I looked for the biaxial strain in the (111) plane at which the volume per atom of CsSnBr3 (cubic perovskite) hits 40.135 Å³ (tolerance 0.050 Å³), using PET-MAD-S 1.6 in UPET. Runs are only available at -1.2, 0, +1.2 and +2.4 %.

At 0 % the result is 39.514 Å³. Since stretching a crystal usually gives it more volume and the value so far is too low, +1.2 % is the next setting to try. It gives 39.842 Å³. A straight line through the last two runs reaches the target at about +2.3 %. The nearest available setting is +2.4 %, which gives 40.165 Å³. Close enough to 40.135 Å³, so that ends the search after three runs.